At which pressure does the mean nearest-neighbour distance of ScTaGe2O6 (Fm-3m) reach 2.1449 Å, within 0.0010 Å? Calculations with PBE in VASP answer this. Keep in mind that the crystal can be computed at 0, 1.5, 3 and 4.5 GPa only.

The first run, at 0 GPa, gives 2.1590 Å. It is known that pressure usually brings the atoms closer together. Since the value so far is too high, this points the search toward 3 GPa, and that setting gives 2.1480 Å.

A straight line through the last two runs reaches the target at about 3.8 GPa. The nearest available setting is 4.5 GPa, which gives 2.1428 Å. Between the neighbouring settings 3 GPa and 4.5 GPa the result passes the target of 2.1449 Å, but neither of them lands within the tolerance. Of the two, 4.5 GPa comes closest, giving 2.1428 Å. Drawing a straight line between the two results, the target would be reached at about 3.9 GPa.